Screening crystals of three elements for a desired mean nearest-neighbour distance

Calculations with EAM in LAMMPS 22 Jul 2025 are made for one candidate after another, to find which of 11 crystals of three elements has a mean nearest-neighbour distance of 2.601 Å within 0.004 Å. Known values of the mean atomic mass for the candidates are as follows.

| candidate | mean atomic mass (u) |
|---|---|
| Co3Ni2Pd2 (R3m) | 72 |
| Co3PdPt2 (P4/mmm) | 112 |
| Al2Cu5Pt (R-3m) | 71 |
| AlCu3Pt (R3m) | 83 |
| Fe3CoNi8 (Pmmm) | 58 |
| Zr3AlCo8 (R3m) | 64 |
| Fe2Co3Ni3 (P-4m2) | 58 |
| FeCo2Ni (Pmm2) | 58 |
| FeNi2Cu (R3m) | 59 |
| Fe2CoPd (Cmmm) | 69 |
| Ta2PtW (Ama2) | 185 |

Previous calculations on crystals of three elements show a tendency for the mean nearest-neighbour distance to be larger when the mean atomic mass is higher, and this informs the selection.

1. First, Zr3AlCo8 is calculated, giving 2.572 Å.
2. The value lies below the target. The next candidate has a higher mean atomic mass: AlCu3Pt, at 83 u, which gives 2.598 Å.

This crystal fulfils the requirement. No further candidates are examined.